## Searching crystals that contain rhodium for a target volume per atom

We are looking for a crystal among 12 crystals that contain rhodium whose volume per atom is 12.8 Å³, give or take 0.3 Å³. Each candidate is calculated separately with PET-MAD-S 1.6 in UPET 0.3.1.

The table below lists the mean atomic mass of each candidate, which is already known.

```
candidate    structure  mean atomic mass (u)
BaRh2AsP          I4mm                    90
Rh7Sn            Fm-3m                   105
Al6Ni3PtRh2       Pmm2                    62
Al2RhRu             Pm                    64
Zr2Rh           I4/mcm                    95
GaRh         CsCl type                    86
Li2GaRh          F-43m                    47
MgRh6P4          P-6m2                    70
TiAlRhRu          P4mm                    70
PtRh3             Imm2                   126
LaRhSi3           I4mm                    65
TiRh         CsCl type                    75
```

Among crystals that contain rhodium, a higher mean atomic mass mostly goes with a larger volume per atom, according to earlier results. That helps us decide which candidate to try. The search begins with TiRh. Its volume per atom is 14.8 Å³. Too high. We pick Al6Ni3PtRh2, whose mean atomic mass is lower at 62 u, and obtain 12.8 Å³. Its value is close enough to 12.8 Å³, which makes it the crystal we wanted. The search took two runs.